### Looking through films with (10-10) faces for a target value of density of states near the Fermi level

Using the unnamed code with r2SCAN, candidates among 11 films with (10-10) faces are calculated one by one until one has a density of states near the Fermi level of 0.67 states/eV per atom, within 0.03 states/eV per atom. Earlier calculations give the mean nearest-neighbour distance of each candidate:

| candidate | crystal structure | film | mean nearest-neighbour distance (Å) |
|---|---|---|---|
| La2Sn(10-10) | P6_3/mmc | 19.7 Å | 3.157 |
| Mn2ZnO6(10-10) | P-31m | 12.4 Å | 1.770 |
| ThGaRh(10-10) | P-62m | 12.3 Å | 2.728 |
| MoP(10-10) | NiAs type | 14.0 Å | 2.403 |
| Pd(10-10) | hcp | 19.2 Å | 2.707 |
| Nb2N3(10-10) | P-3m1 | 10.4 Å | 1.814 |
| Zr4S3N(10-10) | – | 12 Å, N at the surface | 2.479 |
| CuPd(10-10) | – | 9 Å, Cu at the surface | 2.532 |
| CoPdO2(10-10) | R-3m | 5.0 Å | 1.857 |
| Cu3AuSn4(10-10) | P-3m1 | 7.2 Å | 2.572 |
| Zr2AlC(10-10) | P6_3/mmc | 5.7 Å | 2.369 |

Choice of candidate uses a trend from earlier results: among films with (10-10) faces, those with a larger mean nearest-neighbour distance mostly have a higher density of states near the Fermi level.

For Zr4S3N(10-10), taken first, the density of states near the Fermi level is 0.47 states/eV per atom. To bring the value up, ThGaRh(10-10) is chosen (mean nearest-neighbour distance 2.728 Å, larger). Result: 0.65 states/eV per atom. This crystal fits the target, and the search ends after two runs.